Take NaNO2 (Imm2). We change its pressure until the minimum direct gap is 2.406 eV, within 0.020 eV. The calculations are PBEsol, done in VASP. The catch is that runs exist for 0, 2.5, 5 and 10 GPa and for nothing in between.

We start at 0 GPa. The result is 2.575 eV. With the extreme setting yielding an excessive value in the first run, the remaining candidates all lie on a single side. The subsequent calculation at 2.5 GPa returns 2.484 eV. The last two runs define a straight line. That line reaches the target around 4.6 GPa. So we go to 5 GPa, which gives 2.400 eV. This meets the target 2.406 eV within the tolerance. No more runs are needed.